At which biaxial strain in the (001) plane does ZrTiGe2O8 (P2) attain a volume per atom of 11.709 Å³ (tolerance 0.010 Å³)? This is addressed with r2SCAN calculations performed in VASP 6.6.1. Calculations are available only at the following settings: -1.5, -0.75, 0, +0.75 and +1.5 %.

The first run, at 0 %, gives 11.638 Å³. It is known that stretching a crystal usually gives it more volume. As the value so far is too low, the search moves to +1.5 %, which gives 11.774 Å³.

From a straight line through the last two runs, the target lies at about +0.78 %. The run at +0.75 %, the closest available setting, gives 11.702 Å³. The target of 11.709 Å³ is thus reached within tolerance after three runs.